### Finding the pressure at which ZrHf2N2 (R3m) reaches a target density

The aim of this part is to find the pressure at which the density of ZrHf2N2 (R3m) reaches 11.79 g/cm³, to within 0.03 g/cm³, using LDA calculations in Quantum ESPRESSO. Only the settings 0, 2.5, 5 and 10 GPa were available for the runs.

A first run was made at 5 GPa and gave 12.07 g/cm³. Physics gives a clear hint here: pressure raises the density. With the value too high, the next setting to try was 2.5 GPa, and it produced 11.94 g/cm³.

The last two runs give a straight line that meets the target at roughly -0.4 GPa, and the run at the closest available setting, 0 GPa, gives 11.81 g/cm³. Finally, 0 GPa gives 11.81 g/cm³, meeting the target of 11.79 g/cm³ after three runs.